Among 15 crystals of space group R32, one with a formation energy of −0.5195 eV/atom ± 0.0900 eV/atom is to be found. SevenNet-0 calculations in SevenNet are made for one candidate at a time. For each candidate, the mean atomic mass is known beforehand. These values are listed here.

```
candidate	mean atomic mass (u)
Ag3BO3	54.63
YTlO3	68.26
NaLi3Ta4O12	47.98
LaYGa2O6	46.33
GaAg3O3	63.05
LaAl2BiO6	49.78
YInO3	50.34
HfAl2PbO6	53.56
Ba3Cd3SiGe2	102.51
AlGaO3	28.94
Hf2TiN3	74.48
GaBiO3	65.34
RbZn2BBr2O3	48.32
KLiTa2O6	50.39
CdSnO3	55.82
```

The candidates were chosen with the help of a trend seen in earlier results for crystals of space group R32: where the mean atomic mass is higher, the formation energy is mostly higher as well.

CdSnO3 is calculated first, and its formation energy comes out as −1.4337 eV/atom. Since the value is too low, a higher mean atomic mass is looked for. Hf2TiN3 (74.48 u) is chosen and gives −1.5195 eV/atom. Against the rule of thumb, Hf2TiN3 led further from the target, which shows that more than the mean atomic mass matters. The search is continued nonetheless. Since the value is too low, a higher mean atomic mass is looked for. Ba3Cd3SiGe2 (102.51 u) is chosen and gives −0.4783 eV/atom. The target of −0.5195 eV/atom is met within the tolerance, so this crystal is the one that was looked for.